## Screening crystals of space group R-3 by density

Which of 13 crystals of space group R-3 has a density of 8.176 g/cm³, within 0.200 g/cm³? The density is calculated for one candidate at a time, with MACE-MPA-0 in MACE.

Each candidate comes with a known mean atomic mass:

```
candidate,mean atomic mass (u)
KAsF6,28.5
La3YO6,60.2
MgMn4S6,39.7
LuAl3O6,35.2
CaMnC2O6,21.5
TaAg2SbO6,61.4
LiMnF3,23.8
Ca2LaIrO6,50.7
ZrNiO3,39.6
InCu3S3,57.4
TaAg2AsO6,56.8
AgSbO3,55.5
Nd2AlGaO6,48.1
```

Earlier results for crystals of space group R-3 show a trend. Those with a higher mean atomic mass mostly have a higher density. This guides the choice.

First up: La3YO6, with a density of 5.621 g/cm³.

Below target, so the search turns to a higher mean atomic mass. TaAg2SbO6 has 61.4 u and gives 8.148 g/cm³.

The search ends with TaAg2SbO6. Its value of 8.148 g/cm³ lies within the tolerance. Total: two runs.